NdFeNi4 (P-6m2): the strain along [0001] under uniaxial stress that gives a chosen mean nearest-neighbour distance

Goal: the strain along [0001] under uniaxial stress at which the mean nearest-neighbour distance of NdFeNi4 (P-6m2) reaches 2.4545 Å, within 0.0010 Å. Calculations use PBEsol in VASP. Calculations can be done for -3.6, -2.4, -1.2 and 0 % and for no other settings.

At 0 %, the first calculation gives 2.4739 Å.

The value so far is too high. It is known that stretching a crystal usually moves its atoms apart. So the next setting is -2.4 %. It gives 2.4547 Å.

This lies within the tolerance. The search ends.